## A search over the biaxial strain in its plane for a wanted minimum direct gap of SnPbO2 (single layer)

The aim of this experiment is to find the biaxial strain in its plane at which SnPbO2 (single layer) has a minimum direct gap of 2.73 eV, with a tolerance of 0.02 eV. The runs use WC in SIESTA 5.4.2. Within this protocol, a run can be made at each of 0, +0.8, +1.6 and +3.2 %, and at no setting outside this list.

The first run, at +0.8 %, gives 2.66 eV. The value lies below the target, and a single point does not tell the direction, so we try +3.2 % next and obtain 2.32 eV. A straight line through the last two runs reaches the target at about +0.31 %. The nearest available setting is 0 %, which gives 2.74 eV. With this the target of 2.73 eV is met within the tolerance, and the search is complete.

All runs of this procedure are summarised in the following table, in chronological order.

| strain (%) | minimum direct gap (eV) |
|---|---|
| 0.8 | 2.66 |
| 3.2 | 2.32 |
| 0 | 2.74 |